Using PBEsol in GPAW 26.7.0, we look for the biaxial strain in the (11-20) plane that brings the in-plane stress of Ti3NbCo8 (R3m) to 6.76 GPa, with a tolerance of 1.00 GPa. The available settings are limited to -3, -1.5, +1.5 and +3 %.

The first calculation is done at -3 %. It comes out at -15.71 GPa.
Our current value is too low, and more stretching needs more tensile stress. The search therefore moves to -1.5 %, which gives -7.40 GPa.
The last two runs, joined by a straight line, put the target at roughly +1.1 %. At +1.5 %, the closest setting to that, the result is 6.47 GPa.
The result is close enough to the target, so we are done after three runs.